Task: pick out, from 9 crystals of 5 elements, one with an effective electron mass of 0.226 mₑ (within 0.020 mₑ). The effective electron mass comes from PBE runs in GPAW 26.7.0 with local orbitals, one crystal per run. Each candidate's band gap is already known from earlier work. Here they are.

```
candidate	structure	band gap (eV)
GaAuGeTeSe3	P1	0.382
Mg2Zn2TeSeS2	Pm	1.027
Mg2Zn2TeSeS2	P1	1.401
HfAg4SnPb2Se8	C2	0.675
Mg2Cd2P2BrCl	C2	1.706
Si4GeSn2CO16	C2	3.125
Al3In3SbAs2P3	P31m	0.298
MgZnCd2Te3Se	Pm	0.893
MgZnCd2Te3Se	Pmm2	0.859
```

We use a rule from earlier results for crystals of 5 elements. A larger band gap usually comes with a larger effective electron mass. This guides the choice.

We begin with GaAuGeTeSe3. It gives 0.068 mₑ. This is below the target. Next comes MgZnCd2Te3Se (Pmm2), whose band gap is larger: 0.859 eV. It gives 0.090 mₑ. The value falls short. We choose Mg2Zn2TeSeS2 (P1) next, since its band gap, 1.401 eV, is larger. It gives 0.175 mₑ. Drawing a straight line through the last two results suggests a band gap of about 1.726 eV. Next is Mg2Cd2P2BrCl, which comes nearest with 1.706 eV. It returns 0.227 mₑ. So this crystal is the one sought. We stop here.